With r2SCAN in the unnamed plane-wave code, 12 crystals of space group P-3m1 are calculated one at a time until a maximum zone-centre phonon frequency without LO shift within 20.0 cm⁻¹ of 173.3 cm⁻¹ is found.

For each candidate, the bulk modulus is already available from previous calculations, as follows.

| candidate | bulk modulus (GPa) |
|---|---|
| TiNbN2 | 311 |
| TiNb2C3 | 294 |
| Zr2HfN3 | 267 |
| Hf2TaC3 | 277 |
| Hf2TiSi3 | 119 |
| ScAlCu2O4 | 164 |
| ZnNiSn2 | 85 |
| ScAlIn2O4 | 140 |
| YSc2N3 | 195 |
| CuPdSn2 | 102 |
| Hf2CO | 220 |
| BaCd2As2 | 50 |

Among crystals of space group P-3m1, earlier calculations indicate that a higher bulk modulus usually goes with a higher maximum zone-centre phonon frequency without LO shift, and the search is guided accordingly.

The calculation of TiNbN2, as first candidate, yields 687.2 cm⁻¹. This is too high, so a crystal with a lower bulk modulus is taken next: CuPdSn2, with 102 GPa. It gives 215.3 cm⁻¹. The last two results, taken on a straight line, point to a bulk modulus of about 83 GPa. The next candidate is therefore ZnNiSn2 (85 GPa), giving 227.3 cm⁻¹. ZnNiSn2 does not follow the working rule: its result lies further from the target. The bulk modulus cannot be the whole story, so the search proceeds. Since the value lies above the target, BaCd2As2 is chosen for its lower bulk modulus of 50 GPa. Its result is 162.6 cm⁻¹. This is the crystal that was sought, and the search ends.